LiCl (rock salt): search over biaxial strain in the (110) plane for a target density

Goal: a density of 2.049 g/cm³ (within 0.009 g/cm³) for LiCl (rock salt), to be reached by adjusting the biaxial strain in the (110) plane. All runs used PET-MAD-S 1.6 in UPET. The runs were limited to -3, -1.5, 0, +1.5 and +3 %. No other settings were possible.

Started at 0 %. Result: 2.098 g/cm³. Since the value was too high and stretching a crystal usually lowers its density, the setting was moved to +3 %. That run gave 2.009 g/cm³.

The last two results, joined by a straight line, put the target near +1.7 %. The next run was at +1.5 %, the closest available, and gave 2.054 g/cm³. This result was close enough to the target of 2.049 g/cm³, within the tolerance, and the search was finished.